Which of these 11 crystals that contain manganese reaches a density of 11.9 g/cm³? A miss of up to 0.2 g/cm³ is allowed. We compute the density of one candidate after another, using PBEsol in GPAW. The mean atomic mass is already known for every candidate. It is listed below.

| candidate | structure | mean atomic mass (u) |
|---|---|---|
| MnMoH | P3m1 | 50.6 |
| MnPd | R-3m | 80.7 |
| MnO | rock salt | 35.5 |
| CaMn2Se4 | spinel | 66.5 |
| MnAlCd2 | Heusler | 76.7 |
| MnFe2Co | Imma | 56.4 |
| Mn3Ga | I4/mmm | 58.6 |
| MnGaNiPt | F-43m | 94.6 |
| MnIrS4 | P2_1/c | 62.6 |
| MnFePt6 | P4/mmm | 160.2 |
| TiVMnFe | P4mm | 52.4 |

Earlier results for crystals that contain manganese show a pattern. Those with a higher mean atomic mass mostly have a higher density. This guides our choice.

MnPd comes first. Its density is 9.3 g/cm³. This is below the target. Next comes MnGaNiPt, whose mean atomic mass is higher: 94.6 u. It gives 11.9 g/cm³. With 11.9 g/cm³, MnGaNiPt is on target. We needed two runs.